Finding the pressure that gives YSc4GaN6 (P4mm) a target band gap

At which pressure does the band gap of YSc4GaN6 (P4mm) come to 0.92 eV, within 0.01 eV? This was determined from HSE06 calculations in VASP. The crystal structures had been relaxed beforehand with PBEsol, a different method from the one used here. Runs can only be performed at the following settings: 0, 3, 6 and 9 GPa.

The initial run was done at 0 GPa and yields 1.00 eV.

6 GPa was taken next, giving 0.92 eV. This follows because the first run, made at an extreme setting, was too high, so only settings on one side were left. That lies within the tolerance, and no further runs were needed.